# Finding the pressure that gives AlB3AsN3 (P3m1) the required volume per atom

To find the pressure that gives AlB3AsN3 (P3m1) a volume per atom of 10.726 Å³ (within 0.040 Å³), we ran a series of PBE+D3(BJ) calculations in VASP 6.6.1. Only the settings 0, 1, 2 and 4 GPa can be used here, so any value in between has to be judged from these runs.

Run 1 is at 0 GPa and yields 10.975 Å³.

At this point the result is too high. It is known that pressure lowers the volume per atom. Following that, the next run uses 1 GPa, and the value there is 10.733 Å³. That result is close enough to the target, and the search ends.